### W2Mo2Se7S (Cm): search over biaxial strain in the (100) plane for a target in-plane stress

I want to find the biaxial strain in the (100) plane at which the in-plane stress of W2Mo2Se7S (Cm) reaches −1.318 GPa, within 0.300 GPa, using GFN1-xTB calculations in tblite. For this, I am restricted to runs at -1.5, -0.75, +0.75 and +1.5 %.

I started at −1.5 % and got −2.829 GPa.

Result is too low. From physics, more stretching needs more tensile stress. Next I ran −0.75 %, and it gave −1.382 GPa. Close enough to −1.318 GPa. Search done.